We seek the pressure at which Nb5CN4 (R-3m) attains a volume per atom of 10.43 Å³, within 0.01 Å³, using PET-OMAD-S calculations in UPET. Calculations are, however, available only at 0, 3, 6 and 9 GPa, so the answer must be drawn from these settings alone.

The calculation at 0 GPa returns 10.63 Å³.

Because pressure lowers the volume per atom, a value that is too high indicates which side of the range to explore. The next run, at 6 GPa, yields 10.43 Å³. This agrees with the target of 10.43 Å³ to within the tolerance, and the search ends after two runs.